Looking through crystals of four elements for a target effective hole mass

The question was which of 14 crystals of four elements comes to an effective hole mass of 1.287 mₑ, within 0.070 mₑ. I calculated the effective hole mass one candidate at a time with SCAN in GPAW. The geometries come from an earlier relaxation with PBE, not from these calculations.

From earlier calculations, the band gap of each candidate is already known, as the table below shows.

| candidate | structure | band gap (eV) |
|---|---|---|
| BeCd3Se2S2 | P3m1 | 1.4 |
| Ca2ZrTiO6 | Fm-3m | 3.0 |
| Ga10SbAsP8 | Pm | 0.6 |
| Sc2GaInO6 | R3 | 3.6 |
| Hf2SiGeO8 | Immm | 2.1 |
| AlGa2AsP2 | P3m1 | 1.5 |
| AlGaInN3 | Cm | 1.6 |
| MgZn2CdSe4 | P-42m | 1.7 |
| Al2Ga4As3P3 | Cm | 1.3 |
| Sr2ZrTiO6 | Fm-3m | 2.9 |
| Ba2ZrTiO6 | Fm-3m | 2.7 |
| Mg2GeSnO6 | R3 | 2.8 |
| AgHgAsS3 | Cc | 1.4 |
| LiCuHgI4 | P222 | 0.8 |

For crystals of four elements, earlier results show the band gap and effective hole mass mostly rise together: where the band gap is larger, the effective hole mass is mostly larger as well. That guided the choice.

For Ba2ZrTiO6, the first one I calculated, the result was 1.215 mₑ. Being too low, the result pointed to a crystal with a larger band gap. That was Sr2ZrTiO6, at 2.9 eV, with a result of 1.266 mₑ. That makes this crystal the one being looked for, and the search stops here.